We want to know at which biaxial strain in the (0001) plane the maximum zone-centre phonon frequency without LO shift of WMoSe2S2 (P-6m2) comes to 432 cm⁻¹, allowing 1 cm⁻¹ either way. PBE+D3(BJ) calculations in VASP 6.6.1 will tell us. The settings you can choose from are -4.5, -3, -1.5 and 0 %, and nothing in between can be run.

Starting at 0 %, we obtain 424 cm⁻¹.

With -1.5 %, the next run gives 432 cm⁻¹. This is the only direction left, because the first run used the last setting at one end of the range and its value was too low.

The result is within the tolerance, and the search is finished after two runs.